### Locating the share of F replaced by Br at which KF (rock salt) attains a target lattice parameter a

The target is a lattice parameter a of 5.8383 Å ± 0.0600 Å for KF (rock salt). The share of F replaced by Br is varied and each setting is evaluated with PBEsol in VASP 6.6.1. Calculations are available only at the following settings: 0, 25, 50, 75 and 100 %.

The search starts at 75 %, giving 6.3730 Å.

This is above the target. A second run at 50 % establishes the direction and gives 6.1353 Å.

A straight line through the last two runs reaches the target at about 19 %. The nearest available setting, 25 %, gives 5.8084 Å.

This meets the target of 5.8383 Å within tolerance, and the search stops.